This search covers 9 crystals of space group F222. It seeks a bulk modulus of 148.8 GPa (tolerance 2.0 GPa) and calculates it with PET-OMAD-S in UPET for one candidate at a time. Candidates and their formation energy, known from earlier calculations:

\begin{tabular}{lr}
\hline
candidate & formation energy (eV/atom) \\
\hline
HfNbSi4 & -0.629 \\
TiNbSi2Ge2 & -0.563 \\
ZrTiSi2Ge2 & -0.580 \\
TiVSi2Ge2 & -0.477 \\
ScTaIn2As2 & -0.248 \\
TiTaSi2Ge2 & -0.510 \\
CdHgP4 & -0.042 \\
HfTiSi4 & -0.611 \\
TaNbSi4 & -0.615 \\
\hline
\end{tabular}

Earlier results show a pattern for crystals of space group F222. Those with a higher formation energy mostly have a lower bulk modulus, which guides the next pick. CdHgP4 is run first and yields 49.5 GPa. Below the target. A lower formation energy is tried with TaNbSi4 (-0.615 eV/atom), which gives 168.8 GPa. A linear estimate gives a formation energy of about -0.519 eV/atom. The closest remaining candidate is TiTaSi2Ge2, at -0.510 eV/atom, with 148.3 GPa. This is the crystal that was sought, and the search ends.